Using VASP with PBEsol, I searched for the biaxial strain in the (001) plane at which the density of W (bcc) comes to 19.62 g/cm³, within 0.04 g/cm³. Calculations were possible at -2, -1, 0, +1 and +2 %, and at no other settings.

At +2 % the result is 18.96 g/cm³. The value so far is too low. Since stretching a crystal usually lowers its density, the next run goes to +1 %, which gives 19.20 g/cm³. Drawing a straight line through the last two results puts the target near -0.8 %. I ran the nearest setting, -1 %, and got 19.63 g/cm³. That is within the tolerance, so the search stops here.